### Tuning the density of FePd (CsCl type) through the pressure

The density of FePd (CsCl type) is to be brought to 9.920 g/cm³, within 0.010 g/cm³, by choosing the pressure. Calculations use PBEsol in GPAW 26.7.0. Only the settings 0, 1.5, 3 and 4.5 GPa are available for calculation.

A first calculation at 1.5 GPa gives 9.998 g/cm³.

The search has so far given a value that is too high. We used the fact that pressure raises the density to choose the next setting. That setting is 0 GPa. The result is 9.919 g/cm³.

This is within the tolerance. The search is complete.